To find where the uniaxial stress of HfNbCN (R3m) equals 2.8 GPa within 0.5 GPa, we vary the strain along [1-100] under uniaxial stress and calculate each setting with CHGNet 0.3.0 in the chgnet package. We compute this quantity only at -3, -1.5, +1.5 and +3 %.

A first calculation at −3 % gives −5.6 GPa. The value so far is too low. Since more stretching needs more tensile stress, the next run uses +1.5 %, which gives 2.5 GPa. The result meets the tolerance, and no further runs are needed.